## Finding the strain along [0001] under uniaxial stress at which TaVSiC (R3m) reaches a set uniaxial stress

I want the strain along [0001] under uniaxial stress that brings the uniaxial stress of TaVSiC (R3m) to -1.487 GPa, within 0.300 GPa, and I find it through PBE calculations in ABINIT 10.8.3. Only the following settings can be used for a run: -2, -1, +1 and +2 %.

My first run is at -2 % and gives -3.087 GPa. At this point the result was too low. It is known that more stretching needs more tensile stress, so the next run used -1 % and gave -1.546 GPa. The value is within the tolerance, which completes the search in two runs.